**Finding the strain along [0001] under uniaxial stress at which Rb4VGaF12 (P-3m1) reaches a target transverse strain**

This section determines which strain along [0001] under uniaxial stress brings the transverse strain of Rb4VGaF12 (P-3m1) to 0.193 % within 0.040 %, using PBEsol in GPAW. Calculations are available only at -3, -1.5, +1.5 and +3 %.

A first calculation at +3 % yields -0.346 %. It is known that a crystal that is stretched in one direction usually shrinks across it. Given a result that is too low, the search continued with +1.5 %, which gave -0.177 %.

A straight line through the last two runs reaches the target at about -1.8 %. The nearest available setting is -1.5 %, which gives 0.201 %. The result is close enough to 0.193 % to lie within the tolerance, so the search stops here.